The target is a mean nearest-neighbour distance of 2.1949 Å ± 0.0010 Å for Hf2Ti3N5 (R-3m). The biaxial strain in the (0001) plane is varied, and each setting is evaluated with PET-OMat-S in UPET 0.3.1. Only the settings -1, 0, +1 and +2 % can be used for the runs.

An initial calculation at 0 % resulted in 2.1774 Å. It is known that stretching a crystal usually moves its atoms apart. Because the current value is too low, +2 % was chosen next, and it yielded 2.1951 Å. With this result inside the tolerance, the search was concluded after two runs. Interpolation between the runs indicates that exactly 2.1949 Å would be reached at about +1.98 %.